**Searching among crystals of three elements for a given Debye temperature**

Calculations with PBEsol in VASP 6.6.1 are used to find which of 15 crystals of three elements reaches a Debye temperature of 257.27 K, within 10.00 K. We go through the candidates one by one.

The mean atomic mass is already known for every candidate. It is listed below.

```
candidate  structure  mean atomic mass (u)
Cd6SeS5         P3m1                    76
TaCuO3          R-3c                    58
NbPdSi         P-62m                    76
AgGaS2         I-42d                    60
Al3CuRu         I4mm                    49
Sc4Bi3Sb       Pm-3m                   116
Al5As3P2       I-4m2                    42
Mg6Te5Se          Cm                    72
PdBiSe         P2_13                   131
Ta6SiGe         Pm-3                   148
Y3AgIr2        P-3m1                   127
ScGaNi2      Heusler                    58
ZnCd3Te4       P-4m2                   114
Sc3AlN4         C2/m                    27
Cd3TeS2         P3m1                    88
```

In earlier results for crystals of three elements, crystals with a higher mean atomic mass mostly show a lower Debye temperature. The choice of candidate follows this trend.

First in line is ZnCd3Te4. The calculated Debye temperature is 173.93 K.

That is too low, so next we pick a crystal with a lower mean atomic mass: Cd3TeS2, at 88 u. It gives 187.57 K.

The result falls short of the target. So we look for a lower mean atomic mass and take Cd6SeS5, with 76 u. Its result is 212.31 K.

Too low. To bring the value up, we move to a lower mean atomic mass. The next candidate is Mg6Te5Se with 72 u, and it gives 190.75 K.

The rule of thumb fails for Mg6Te5Se. Its result lies further from the target, so the mean atomic mass does not tell the whole story. We go on. We are below the target, so the next crystal should have a lower mean atomic mass. AgGaS2 fits, with 60 u, and gives 260.04 K.

The result lies within the tolerance, so we have found the crystal we wanted after five runs.